Finding the biaxial strain in the (0001) plane that gives GaAlN2 (P3m1) a chosen minimum direct gap

At what biaxial strain in the (0001) plane does the minimum direct gap of GaAlN2 (P3m1) come to 2.882 eV, within 0.006 eV? I answered this with PBEsol calculations in VASP 6.6.1. It should be said that runs could only be carried out at -1, -0.5, 0, +0.5 and +1 %, and no intermediate settings were considered.

The search began with a run at +1 %, giving 2.766 eV. The first run used the setting at one end of the available range, and the value it gave was too low. This meant that only the settings on one side of it were left to try, so the next run used 0 %, which gave 2.839 eV. A straight line through the last two runs reaches the target at about −0.59 %. The nearest available setting is −0.5 %, which gives 2.862 eV. The last two runs, joined by a straight line, point to about −0.93 %. At −1 %, the closest setting to that, the value is 2.882 eV. As this falls within the tolerance, no further runs were needed.

A summary of each run, in the sequence in which they were made, is given in the table below.

```
strain (%)  minimum direct gap (eV)
1                             2.766
0                             2.839
−0.5                          2.862
−1                            2.882
```